## A search over crystals of space group P6_3mc for a given basal-plane lattice thermal conductivity at 300 K

The task is to pick out, from 8 crystals of space group P6_3mc, a crystal whose basal-plane lattice thermal conductivity at 300 K is 11.2 W/(m K) within 2.0 W/(m K). Each candidate is calculated in turn with PET-MAD-S 1.6+D3(BJ), using UPET.

The table below gives the known mean atomic mass of each candidate.

```
candidate  mean atomic mass (u)
CaAlSbO                      51
BiTeCl                      124
SiC                          20
CaAlBiO                      73
CaAlAsO                      39
MoSeS                        69
CaAlPO                       29
BiSeCl                      108
```

For crystals of space group P6_3mc, earlier results suggest that the mean atomic mass and the basal-plane lattice thermal conductivity at 300 K mostly move in opposite directions: a higher mean atomic mass tends to mean a lower basal-plane lattice thermal conductivity at 300 K. I chose the candidates with this in mind.

The first calculation, for CaAlPO, gave 14.1 W/(m K). The value is too high, so the next choice was CaAlAsO, whose mean atomic mass is higher at 39 u. It came out at 11.0 W/(m K). Since that is close enough to 11.2 W/(m K), this crystal is the one the search was meant to find, and the search ends after two runs.